### Selecting one of the crystals of 5 elements by its minimum direct gap

Among 11 crystals of 5 elements, we seek one whose minimum direct gap is 1.565 eV, to within 0.100 eV. Each candidate is calculated in turn with RPBE, using GPAW. Before these calculations, the structures were relaxed with a different method, PBEsol. For all candidates, the mean atomic mass is known in advance. The values are as follows.

| candidate | mean atomic mass (u) |
|---|---|
| Ge2Pb4TeSe4S (Amm2) | 120.80 |
| Al2GaInAs3P (Pm) | 61.78 |
| BaCSNCl (P2_1/m) | 46.17 |
| ScAlGaInO6 (Cm) | 35.25 |
| NaTaNbAgO6 (R3) | 50.07 |
| ScAlGa4In2Se12 (P1) | 76.41 |
| BaNaZrBiO6 (F-43m) | 55.65 |
| ScInSiSnO7 (P1) | 38.05 |
| Al5Ga2InAs6P2 (Pm) | 56.29 |
| KCaZrBiO6 (F-43m) | 47.54 |
| BaSrHfSnO6 (F-43m) | 61.81 |

Since earlier results for crystals of 5 elements show that a higher mean atomic mass mostly accompanies a smaller minimum direct gap, we let the mean atomic mass guide the choice. The first candidate is Al5Ga2InAs6P2. Its minimum direct gap comes out as 1.370 eV. Since the value is too low, the next candidate should have a lower mean atomic mass. We choose NaTaNbAgO6 (50.07 u), which gives 2.834 eV. A straight line through the last two results puts the target at a mean atomic mass of about 55.46 u. Of the remaining candidates, BaNaZrBiO6 comes nearest (55.65 u), and it gives 1.624 eV. The result matches the target of 1.565 eV within the tolerance, so this is the crystal we were looking for.